## A crystal with a chosen minimum direct gap among sheets that contain tellurium

Which of 13 sheets that contain tellurium has a minimum direct gap of 0.56 eV, within 0.04 eV? We calculate the minimum direct gap for one candidate at a time, using LDA in GPAW.

The table below lists the mean nearest-neighbour distance of each candidate. These values come from earlier calculations.

```
candidate	form	mean nearest-neighbour distance (Å)
Pb2TeSe	single layer	2.8634
GaSbTe2S	single layer	2.7162
WTeSe	turned 180°, Se over Te	2.5726
Pt4Te3SeS4	single layer	2.4650
SbAsTeSe2	single layer	2.7374
Sc2Te2Se	single layer	2.7324
GeSb2Te2Se2	single layer	2.8150
WTeS	parallel, S over W	2.4955
PbSb2Te2Se2	single layer	2.9060
InGeBiTe4	single layer	2.9176
WTe2	single layer	2.6882
Y2TeSe2	single layer	2.8354
Bi2Te2Se	turned 180°, Te over Bi	3.0158
```

The choice was guided by earlier results for sheets that contain tellurium. In that group, those with a larger mean nearest-neighbour distance mostly have a smaller minimum direct gap.

First we calculate Pt4Te3SeS4. It gives 1.02 eV. This is too high. So we pick a crystal with a larger mean nearest-neighbour distance: WTe2, with 2.6882 Å. It gives 1.27 eV. The result for WTe2 moved away from the target. This goes against the rule of thumb. So mean nearest-neighbour distance is not all that counts. We continue the search. Since the result is too high, we look for a larger mean nearest-neighbour distance. Bi2Te2Se has 3.0158 Å. Its result is 0.55 eV. This result is within the tolerance, so the search is over. This is the crystal we wanted.